## Value of thickness of a film with (110) faces giving a required density of states near the Fermi level for TiRu (CsCl type)

The density of states near the Fermi level of TiRu (CsCl type) is to reach 0.619 states/eV per atom, within 0.004 states/eV per atom, by choice of the thickness of a film with (110) faces. Runs use r2SCAN in GPAW. The settings open to calculation are 6.5, 8.6, 10.8 and 12.9 Å, and no others.

The search starts at 8.6 Å, with a result of 0.632 states/eV per atom. The result lies above the target, and a single run gives no direction. The run at 12.9 Å gives 0.573 states/eV per atom. The results at 8.6 Å and 12.9 Å bracket the target. At 10.8 Å, between them, the result is 0.621 states/eV per atom. This meets the target within the tolerance. The search ends after three runs.